The question is which of the 13 crystals of space group Pmm2 reaches a maximum zone-centre phonon frequency without LO shift of 222.81 cm⁻¹ within 6.00 cm⁻¹. Each candidate gets its own calculation with PET-OMat-S in UPET.

For each candidate, the mean nearest-neighbour distance is already known from earlier calculations. The values follow.

| candidate | mean nearest-neighbour distance (Å) |
|---|---|
| TiV2WN4 | 2.1063 |
| CaCdSeS | 2.6598 |
| MnCoPdPt5 | 2.7140 |
| Pd12Sn3Sb | 2.8069 |
| In4BiSbP2 | 2.6975 |
| FeCoNi3Pt3 | 2.5989 |
| Co7Ni | 2.4665 |
| Ga3InSbP3 | 2.4577 |
| MnCo2Ni4Pt | 2.5149 |
| CoNi2Cu6Pt3 | 2.5726 |
| Mg3Al2Pd3 | 2.7409 |
| MnFePdPt | 2.6942 |
| CuAuPdSn | 2.7720 |

In crystals of space group Pmm2, mean nearest-neighbour distance and maximum zone-centre phonon frequency without LO shift mostly move in opposite directions, according to earlier results. So a larger mean nearest-neighbour distance points to a lower maximum zone-centre phonon frequency without LO shift. This guides the choice. The search starts with Pd12Sn3Sb. The result is 190.77 cm⁻¹. Since this falls short of the target, the search moves to a smaller mean nearest-neighbour distance. CuAuPdSn has 2.7720 Å and gives 176.30 cm⁻¹. Against the rule of thumb, CuAuPdSn moved the result further from the target. The mean nearest-neighbour distance alone does not settle it. The search continues. Being too low, this value points to a crystal with a smaller mean nearest-neighbour distance. MnCoPdPt5, with 2.7140 Å, is calculated next and gives 205.56 cm⁻¹. A straight line through the last two results reaches the target at a mean nearest-neighbour distance near 2.6798 Å. The closest candidate still left is MnFePdPt (2.6942 Å), which gives 225.10 cm⁻¹. MnFePdPt gives 225.10 cm⁻¹, which meets the target of 222.81 cm⁻¹. The search needed four runs.